Calculations in Quantum ESPRESSO with PBEsol are used here. They should find the pressure at which TiN (rock salt) reaches a maximum zone-centre phonon frequency without LO shift of 555.1 cm⁻¹, within 2.0 cm⁻¹. For this search, the available settings are 0, 2.5, 5, 7.5 and 10 GPa. Values in between cannot be calculated.

Run one is at 0 GPa. It yields 536.5 cm⁻¹. The first run used the setting at one end of the range. Its result was too low. Only settings on one side remain, so 2.5 GPa comes next. It gives 545.5 cm⁻¹. Next comes a linear estimate. The last two runs point to about 5.2 GPa. At 5 GPa, the closest setting, the result is 554.4 cm⁻¹. This is within the tolerance. The search ends.